Goal: find the strain along [100] under uniaxial stress at which Si2GeSnO8 (C2) has a transverse strain of −0.11 %, within 0.02 %. We use PBEsol calculations in VASP. The data set covers -1.6, -0.8, +0.8 and +1.6 % and no other settings.

First run: at +1.6 %, −0.22 %. Because a crystal that is stretched in one direction usually shrinks across it, a value that is too low calls for a move to +0.8 %. The run with +0.8 % gives −0.11 %. Result: +0.8 %, with −0.11 %. This meets the target. The search used two runs.